Out of 10 crystals that contain tungsten, we wanted the one whose minimum direct gap is 1.095 eV, give or take 0.020 eV. Each candidate was calculated in turn with PBE, using GPAW 26.7.0. The crystal structures themselves had been relaxed beforehand with a different method, rev-vdW-DF2. Before starting, we already had the mean atomic mass for all candidates, given in the following table.

| candidate | structure | mean atomic mass (u) |
|---|---|---|
| WMoSe4 | P-3m1 | 99 |
| W2TeSe3 | P3m1 | 122 |
| WMo3Te8 | P-6m2 | 124 |
| WMoSe4 | P-6m2 | 99 |
| WMoS4 | Cc | 68 |
| W2Mo2Te7Se | P3m1 | 128 |
| WMoSe4 | Cc | 99 |
| WMo3Te8 | Pmm2 | 124 |
| WMoTe4 | P-6m2 | 132 |
| WMo3Se8 | Pmm2 | 92 |

Earlier results for crystals that contain tungsten show that those with a higher mean atomic mass mostly have a smaller minimum direct gap. That gives a sensible way to choose which candidate to try.

The first candidate is WMo3Te8 (Pmm2), and its minimum direct gap comes out at 0.803 eV. That is too low, so the next candidate should have a lower mean atomic mass: WMo3Se8, with a mean atomic mass of 92 u. It gives 1.094 eV. That is close enough to 1.095 eV, so the search stops with this crystal.